We look for the biaxial strain in the (0001) plane that gives BaSr2Ti3O9 (P-3m1) a minimum direct gap of 3.23 eV, to within 0.01 eV, using HSE06 in VASP 6.6.1. Before these calculations, another method, PBEsol, relaxes the crystal structures. We can run the calculations only at 0, +0.75, +1.5 and +2.25 %.

We begin with 0 %, which yields 3.48 eV. The value from the first run, at an end of the range, is too high. The search therefore continues on the remaining side with +0.75 %, and the result is 3.41 eV. The linear estimate from the last two runs points to +2.68 %. We run at +2.25 %, the closest setting we have, and get 3.22 eV. This meets the target of 3.23 eV, so no further runs are needed.